Finding a given effective electron mass among crystals that contain aluminium

Task: find which of 11 crystals that contain aluminium has an effective electron mass of 0.41 mₑ, within 0.01 mₑ. Effective electron mass calculated one candidate at a time with PBE in the unnamed code.

Earlier calculations give the following band gap for the candidates.

| candidate | band gap (eV) |
|---|---|
| Al5As3P2 (R3m) | 1.36 |
| GaAlAs2 (P-4m2) | 0.86 |
| YScAl2O6 (P-3m1) | 3.84 |
| Al3BiO6 (R3) | 2.73 |
| YAl3Ga2N6 (Cm) | 2.30 |
| AlBPN (P3m1) | 1.29 |
| Al2Ga3BP6 (Cm) | 1.22 |
| Y2Al3BN6 (Cm) | 2.17 |
| K4Na2Al2AsP3 (Cm) | 1.37 |
| NaAlO2 (R-3m) | 4.75 |
| Al2AsP (C2) | 1.44 |

For crystals that contain aluminium, earlier results give a trend: where the band gap is larger, the effective electron mass is mostly larger. The choice of candidates follows this.

Start with GaAlAs2: 0.06 mₑ. This is too low, so the next candidate has a larger band gap: YScAl2O6, with 3.84 eV. It gives 0.42 mₑ. This crystal fits. No further candidates checked.